The aim of this search is a substitution energy of 0.94 eV within 0.10 eV among 11 copper-doped crystals. The substitution energy of each candidate was calculated individually with PET-OMat-S+D3(BJ) in UPET 0.3.1.

The table below gives the change in volume per atom of every candidate, taken from earlier calculations.

| candidate | crystal structure | defect | change in volume (%) |
|---|---|---|---|
| CaLi3MnN3 | R-3 | Cu-doped, cell of 32 atoms | 0.019 |
| MgZn5Te3S3 | Pm | Cu-doped, cell of 24 atoms | -1.419 |
| KMgAs | P4/nmm | Cu-doped, cell of 24 atoms | -2.334 |
| BeI2 | Ibam | Cu-doped, cell of 30 atoms | -0.708 |
| ZnCdO2 | P3m1 | Cu-doped, −2.4% biaxial strain in the (0001) plane, cell of 36 atoms | -0.140 |
| Rb2MnS2 | Ibam | Cu-doped, cell of 30 atoms | -1.374 |
| ZrPtSi | Pnma | Cu-doped, cell of 24 atoms | -0.566 |
| Cs2PtF6 | Fm-3m | Cu-doped, cell of 36 atoms | -1.075 |
| MgZn4O5 | I4/mmm | Cu-doped, cell of 50 atoms | -0.192 |
| MgSiN2 | Pna2_1 | Cu-doped, cell of 32 atoms | -0.304 |
| MoSnS4 | P-6m2 | Cu-doped, cell of 24 atoms | -3.123 |

For copper-doped crystals, earlier calculations show that the substitution energy mostly rises with the change in volume per atom: a larger change in volume per atom usually comes with a higher substitution energy. This guided my choice. Starting with Cu-doped MgSiN2, I obtain 3.72 eV. The value is above the target. Moving to a smaller change in volume per atom, I calculated Cu-doped MoSnS4, whose change in volume per atom is -3.123 %, and found 1.01 eV. That is within the tolerance of the target, and I stopped the search at this crystal.